Task: find, among 9 crystals that contain magnesium, a crystal whose longitudinal speed of sound is 3.003 km/s (tolerance 0.100 km/s). Method: MACE-MPA-0, program: MACE 0.3.16, one candidate per run.

The following table lists the mean nearest-neighbour distance of each candidate, known from earlier calculations.

\begin{tabular}{lr}
\hline
candidate & mean nearest-neighbour distance (Å) \\
\hline
MgCdHg2Te3S (Pm) & 2.711 \\
MgZn3Si4O12 (C2) & 1.711 \\
Mg2GeO4 (P-3m1) & 1.872 \\
Mg2HfTiO6 (R3) & 1.981 \\
MgAl2N2 (R-3m) & 2.014 \\
Mg6ZnS7 (R-3m) & 2.593 \\
MgZnCd2Sn4O12 (R3) & 2.089 \\
MgCd2HgS4 (P1) & 2.524 \\
KMg2InS4 (I-42m) & 2.559 \\
\hline
\end{tabular}

Earlier results for crystals that contain magnesium show that those with a larger mean nearest-neighbour distance mostly have a lower longitudinal speed of sound. This guides the choice of the next candidate.

First candidate: Mg2HfTiO6, with 6.820 km/s. The value is above the target. The next candidate, Mg6ZnS7, has a larger mean nearest-neighbour distance of 2.593 Å and yields 6.647 km/s. Since the value exceeds the target, we move to a larger mean nearest-neighbour distance and take MgCdHg2Te3S, whose mean nearest-neighbour distance is 2.711 Å. The result is 3.061 km/s. The tolerance is met, and the search ends with this crystal.